The aim is to find the biaxial strain in the (11-20) plane at which In2O3 (P3_121) has a band gap of 2.078 eV, to within 0.008 eV. Each trial setting is calculated with PBE0@PBE using GPAW. The structures were not relaxed with the method used for these calculations. They come from an earlier relaxation with r2SCAN. Runs are available at -1, -0.5, 0 and +1 % and at no other settings.

The first run, at 0 %, gives 2.104 eV. That is above the target. To learn which way to go we need a second point, and at +1 % the result is 2.063 eV. We therefore have to stop without a setting that meets the target. The results for 0 % and +1 % bracket the target of 2.078 eV, but both miss the tolerance. +1 % comes closest, giving 2.063 eV. A straight line between the two results crosses the target at about +0.63 %.